# Biaxial strain in the (11-20) plane needed for the target volume per atom of CuAuSnBi (P3m1)

We look for the biaxial strain in the (11-20) plane at which CuAuSnBi (P3m1) has a volume per atom of 23.150 Å³, within 0.030 Å³. All runs use PBE in the unnamed plane-wave code. Runs are possible only at -2, -1, 0, +1 and +2 %.

The first run, at -1 %, gives 22.811 Å³. So far the result is too low, and stretching a crystal usually gives it more volume. The search therefore moves to +1 %, giving 23.165 Å³.

This is within tolerance of the target, so the search ends. Interpolated between runs, exactly 23.150 Å³ corresponds to about +0.92 %.